**Searching crystals of space group Cm that contain oxygen for a wanted density**

Which of 11 crystals of space group Cm that contain oxygen has a density of 4.904 g/cm³, within 0.080 g/cm³? The density was calculated with PBEsol in VASP, one candidate at a time.

The candidates are listed below together with their mean atomic mass, which was already available.

| candidate | mean atomic mass (u) |
|---|---|
| Mg2Zn2CdO5 | 37.2 |
| SnSiO3 | 39.0 |
| CdSnO2 | 65.8 |
| LaLu5Sc2O12 | 64.8 |
| CaZn3O4 | 37.5 |
| Rb3TaNb2O9 | 51.1 |
| Mn2WSiO7 | 39.4 |
| Ba3SrCaO5 | 62.0 |
| TiMn2MoO7 | 33.2 |
| HfIn2WO7 | 64.0 |
| Si4GeSn2PbO16 | 36.9 |

Earlier data on crystals of space group Cm that contain oxygen point the way here. Those with a higher mean atomic mass mostly show a higher density.

1. The first candidate is Rb3TaNb2O9, whose density comes out at 6.385 g/cm³.
2. Above the target, so the search turns to a lower mean atomic mass. For TiMn2MoO7, with a mean atomic mass of 33.2 u, the result is 4.222 g/cm³.
3. A straight-line estimate through the last two results lands at a mean atomic mass of about 38.8 u. Since SnSiO3, at 39.0 u, is closest among the rest, it was run next and gave 4.875 g/cm³.

This crystal meets the target of 4.904 g/cm³ and is the one we wanted. The search took three runs.